This search goes through 10 crystals of two elements to find one with a mean nearest-neighbour distance of 2.3901 Å, within 0.0300 Å. Candidates are calculated one by one with RPBE, using Quantum ESPRESSO. Below, the candidates are listed together with their mean atomic mass, which is known beforehand.

```
candidate,structure,mean atomic mass (u)
TaN,WC type,97
ZnO,rock salt,41
SiSn,zinc blende,73
ScBe5,P6/mmm,15
Ta3Hg,Cu3Au type,186
TiC,rock salt,30
ZnBe5,P6/mmm,18
CaPt2,cubic Laves,143
Sb2O3,P-3m1,58
VC,rock salt,31
```

Among crystals of two elements, a higher mean atomic mass mostly goes with a larger mean nearest-neighbour distance, as earlier results show. We use this to choose among the candidates.

First, Ta3Hg is calculated. The result is a mean nearest-neighbour distance of 2.9861 Å. Too high. Following the rule of thumb, we pick SiSn, with a lower mean atomic mass of 73 u. The result is 2.6468 Å. This is too high, so the next candidate should have a lower mean atomic mass. We take TiC, whose mean atomic mass is 30 u. It gives 2.1771 Å. Linear estimate from the last two results: mean atomic mass about 49 u. The nearest remaining candidate, ZnO at 41 u, gives 2.1936 Å. This is too low, so the next candidate should have a higher mean atomic mass. We take Sb2O3, whose mean atomic mass is 58 u. It gives 2.3043 Å. The search stops after five runs without a result. According to the results so far and the guiding rule, the mean atomic mass of the wanted crystal should lie between 58 u and 73 u. No candidate left untried lies within this interval. The closest value came from Sb2O3: 2.3043 Å.